**A screen of crystals that contain titanium by Debye temperature**

This brief searches 12 crystals that contain titanium for one whose Debye temperature is 881 K, to within 20 K. Each candidate is calculated in turn with PET-OMat-S, using UPET 0.3.1. The candidates and their known values of the mean atomic mass are given below.

```
candidate            mean atomic mass (u)
TiAlIr (P3m1)                        89.0
Ti5Al4Cu (P4/mmm)                    41.1
TiAl2Ag (I-4m2)                      52.4
HfTi6N7 (I4/mmm)                     40.3
TiCr4C5 (R-3m)                       31.6
Ti2MoSiC2 (P-6m2)                    40.6
ZrTi3Co4Sb4 (P-43m)                  79.8
Zr2HfTiN4 (P4/mmm)                   58.1
TiMnCo4Sn2 (P4/nmm)                  72.0
Ti6CN5 (C2/m)                        30.8
TiNbAlMo (F-43m)                     65.9
Hf3TiMo8 (P-4m2)                    112.6
```

The choice here is guided by earlier results for crystals that contain titanium: a higher mean atomic mass mostly comes with a lower Debye temperature.

Calculating TiAl2Ag first gives a Debye temperature of 350 K. The value falls short of the target, so the next choice is Ti6CN5, whose mean atomic mass is lower at 30.8 u. Its result is 871 K. This crystal is the one that was looked for, and the search ends here.